**The thickness of a film with (001) faces required for a set minimum direct gap in NaClO4 (Cmcm)**

Exercise: at which thickness of a film with (001) faces does the minimum direct gap of NaClO4 (Cmcm) reach 6.20 eV, within 0.01 eV? We answer this with PBEsol calculations in SIESTA 5.4.2. Consider only 3.6, 7.1, 10.7 and 14.2 Å, since runs at any other setting are not possible here.

A first calculation at 10.7 Å gives 6.07 eV.

Too low. To learn which way to move, a second run follows at 7.1 Å, giving 6.18 eV.

The last step went the right way but not far enough. The next run is at 3.6 Å, further on, and gives 6.20 eV.

Since this agrees with the target 6.20 eV within the tolerance, the search stops here.